Matching of a target formation energy within a set of crystals that contain zirconium

Calculations with PBE in CP2K 2026.2 are used to find, among 14 crystals that contain zirconium, a crystal whose formation energy equals -1.701 eV/atom to within 0.100 eV/atom. Only one candidate is calculated at a time.

The mean atomic mass of each candidate is already known and is listed in the following table.

| candidate | structure | mean atomic mass (u) |
|---|---|---|
| Zr3HfO8 | P2 | 48.3 |
| Zr2InAu2 | P4/mbm | 138.2 |
| ZrVSi2 | P4/mmm | 49.6 |
| ZrTi2WSi4 | Pm | 60.4 |
| ZrC | rock salt | 51.6 |
| Zr2HfAl | Heusler | 97.0 |
| SrZrGaSb | Amm2 | 92.6 |
| Ca4Zr4S11O | P1 | 44.7 |
| ZrHf3O8 | P-4m2 | 62.9 |
| BaZrSeO2 | P4/mmm | 67.9 |
| MgZrO3 | R3c | 32.7 |
| ZrSiO4 | P2_1/m | 30.6 |
| ZrHf3CN3 | Amm2 | 85.1 |
| ZrZn2Ga | P4/mmm | 72.9 |

Candidates were chosen with reference to earlier results for crystals that contain zirconium, which show that a higher mean atomic mass mostly goes with a higher formation energy.

Starting with MgZrO3, a value of -3.082 eV/atom is obtained. With the result below the target, ZrHf3O8 is selected next for its higher mean atomic mass of 62.9 u. This yields -3.530 eV/atom. Against the expected tendency, ZrHf3O8 gives a value further from the target, so the mean atomic mass cannot be the sole criterion. Further calculations are performed. As the value falls short of the target, a candidate with a higher mean atomic mass is chosen, namely Zr2HfAl (97.0 u), which yields -0.125 eV/atom. The straight line through the latest two results reaches the target near a mean atomic mass of 81.2 u. ZrHf3CN3, whose mean atomic mass of 85.1 u is the closest of the remaining candidates, is calculated next and gives -1.703 eV/atom. This is within the tolerance of the target, -1.701 eV/atom, and this crystal is therefore identified as the one sought. The search ended after four runs.